The task in this entry is to find the number of layers at which the band gap of SnS2 (CdI2 type) comes to 2.27 eV, with a tolerance of 0.01 eV. I use HSE06@PBE in GPAW. The structures used here had been relaxed beforehand with PBE+D3(BJ), not with the method of the calculations themselves. Calculations can be done at 1, 2, 3 and 4 layers and at no other settings.

A first calculation at 4 layers yields 2.20 eV.

I began at an extreme setting, and the value came out too low. That leaves the settings on a single side, and of these I take 3 layers next. The result is 2.26 eV.

The result falls inside the tolerance, and I stop the search at this point.